### Tuning the strain normal to the plane of GaAs (zinc blende) by biaxial strain in the (111) plane

The biaxial strain in the (111) plane is varied until the calculated strain normal to the plane of GaAs (zinc blende) comes within 0.100 % of -1.230 %. All runs use PBE in VASP 6.6.1. Calculations can be carried out only at the following settings: -3, -1.5, +1.5 and +3 %.

The search begins at +1.5 %, where the result is -0.604 %. At this stage the result was too high. It is known that a crystal that is stretched in a plane usually gets thinner across it. Accordingly, the search moved to +3 %, where the calculated value was -1.167 %. This result lies within the tolerance, and the search ended.